### Finding the pressure that gives AlRh (CsCl type) the Young's modulus we want

We want the pressure at which the Young's modulus of AlRh (CsCl type) reaches 287.9 GPa, within 1.0 GPa, and we find it with PBEsol calculations in Quantum ESPRESSO. The settings we can actually compute are 0, 1.5, 3 and 6 GPa, and that is the full list.

We start at 3 GPa and get 273.6 GPa. That lands below the target. To see which way to go, we run a second time at 1.5 GPa and get 266.6 GPa. The linear estimate from the last two runs puts the target at about 6.1 GPa. So we go to 6 GPa, the nearest setting we have, which gives 287.5 GPa. That falls inside the tolerance around the target, and we are done after three runs.